## Following the band gap of CuI (wurtzite) as the thickness of a film with (10-10) faces changes, up to the target value

For CuI (wurtzite), where does the band gap hit 1.53 eV, to within 0.02 eV, as we vary the thickness of a film with (10-10) faces? We find out with PBE in VASP. Now, runs can be done at 3.7, 7.4, 11.1 and 14.9 Å, but not at any other setting.

Beginning at 11.1 Å, the result is 1.44 eV. Too low, but one run alone doesn't show the direction, so we try 14.9 Å next and get 1.36 eV. We stepped the wrong way there. Going to 7.4 Å, on the opposite side, gives 1.54 eV. That is close enough, and with three runs made the search is finished.

Putting it all in one place, the table shows the runs from above in the same order as they were carried out.

```json
[
  {"thickness (Å)": 11.1, "band gap (eV)": 1.44},
  {"thickness (Å)": 14.9, "band gap (eV)": 1.36},
  {"thickness (Å)": 7.4, "band gap (eV)": 1.54}
]
```